Target band gap for Cs2ScTlCl6 (Fm-3m): search over biaxial strain in the (001) plane

At which biaxial strain in the (001) plane does the band gap of Cs2ScTlCl6 (Fm-3m) come to 3.181 eV, within 0.009 eV? Calculations with PBEsol in GPAW are used to answer this. Runs can be performed at -0.8, 0, +0.8 and +1.6 %, and at no other setting.

A first calculation at 0 % gives 3.245 eV. The result exceeds the target. To establish the direction, a second run is made at -0.8 %. It gives 3.182 eV. The deviation from the target is within the tolerance. The search therefore ends.